Finding the biaxial strain in the (111) plane at which the maximum zone-centre phonon frequency without LO shift of Al4AsP3 (P-43m) is 402.11 cm⁻¹, within 0.70 cm⁻¹, took several MACE-MPA-0 calculations in MACE, which I describe below. The settings open to us are -0.75, 0, +0.75 and +1.5 %, and no other values can be run.

I started at -0.75 % and got 409.56 cm⁻¹.

With the first run at the very end of the range and its value too high, there was just one direction left to go. +0.75 % came next and gave 398.17 cm⁻¹.

A straight line through the last two runs reaches the target at about +0.23 %, and the nearest setting available is 0 %, which gave 402.08 cm⁻¹.

This run, at 0 %, gave 402.08 cm⁻¹, which is close enough to 402.11 cm⁻¹, and so three runs were enough.

All of the runs described so far are listed below, from first to last.

| strain (%) | max. phonon at Γ, no LO shift (cm⁻¹) |
|---|---|
| -0.75 | 409.56 |
| 0.75 | 398.17 |
| 0 | 402.08 |